Screening crystals of space group Pmm2 for a target effective electron mass

Among 11 crystals of space group Pmm2, one with an effective electron mass within 0.1 mₑ of 0.8 mₑ is sought. Calculations are performed with r2SCAN in the unnamed code for a single candidate at a time. Values of the minimum direct gap from earlier calculations are listed below for all candidates.

| candidate | minimum direct gap (eV) |
|---|---|
| ZrHf2Pb3O9 | 3.09 |
| RbScSeO | 0.95 |
| BaSrTiPbO6 | 2.24 |
| Zn2Cd2GePbO8 | 0.73 |
| Cs2Cd2Br3Cl3 | 1.74 |
| In3As2P | 0.35 |
| Ta2NbSbO10 | 2.39 |
| Ba2ZrTiO6 | 3.20 |
| BaZr2SnO6 | 3.30 |
| Ti2SnPb3O9 | 2.51 |
| GaInAsP | 0.73 |

Earlier results for crystals of space group Pmm2 show that those with a larger minimum direct gap mostly have a larger effective electron mass. This guides the choice of candidates. Starting with Ta2NbSbO10, one obtains an effective electron mass of 0.6 mₑ. As the result falls short of the target, the next candidate should have a larger minimum direct gap. ZrHf2Pb3O9, at 3.09 eV, is chosen and yields 0.3 mₑ. With ZrHf2Pb3O9, the result moves in the opposite direction to that suggested by the rule of thumb. The minimum direct gap is clearly not all that counts, and the search continues with the remaining candidates. Since the result is too low, the search moves to a larger minimum direct gap. The candidate BaZr2SnO6, whose minimum direct gap is 3.30 eV, gives 0.8 mₑ. The calculation for BaZr2SnO6 gives 0.8 mₑ, which meets the target. The search thus ends after three runs.